There are 14 crystals of space group I4/m to choose from, and the one wanted has a formation energy of -2.0812 eV/atom, to within 0.1000 eV/atom. Its formation energy is found by calculations with PBEsol in GPAW, done for one candidate after another.

The mean nearest-neighbour distance of each candidate is already known from earlier calculations and is listed in the table below.

```
candidate,mean nearest-neighbour distance (Å)
Ba2CaWO6,2.134
Ca5TeSe4,2.916
Sc4AlN5,2.155
AlCu4,2.554
Sr2NbAlO6,2.075
TiAu4,2.803
Sr2LaNbO6,2.144
Ba2NbSnO6,2.170
Ca2FePbO6,2.018
Sr2NbBiO6,2.135
Ag4TeSe5,2.715
Sr2TiSnO6,2.093
Sr2TiPbO6,2.100
ZrSnPb2O6,2.175
```

For crystals of space group I4/m, previous calculations suggest that a larger mean nearest-neighbour distance usually goes together with a higher formation energy. The search made use of this trend.

The first calculation is for Sr2TiSnO6 and gives -2.7760 eV/atom. Since the result is below the target, a crystal with a larger mean nearest-neighbour distance is chosen next. This is ZrSnPb2O6, whose mean nearest-neighbour distance is 2.175 Å, and it gives -2.0185 eV/atom. This result is close enough to the target of -2.0812 eV/atom, so the search ends with this crystal after two runs.